**Determination of the pressure required for a target density in ScAuSn (half-Heusler)**

The pressure at which the density of ScAuSn (half-Heusler) reaches 8.68 g/cm³, within 0.01 g/cm³, was determined from PET-OMat-S calculations performed with UPET. No runs are possible at settings other than 0, 0.5, 1 and 1.5 GPa.

A value of 8.82 g/cm³ resulted from the initial run at 1.5 GPa. The value obtained so far was too high. Since pressure raises the density, the search moved to 0.5 GPa, which gave 8.73 g/cm³. From a straight line through the two most recent points, the target is expected at about −0.06 GPa. The run at 0 GPa, the nearest available setting, yielded 8.68 g/cm³. This result agrees with the target within the tolerance, so that no further runs were required.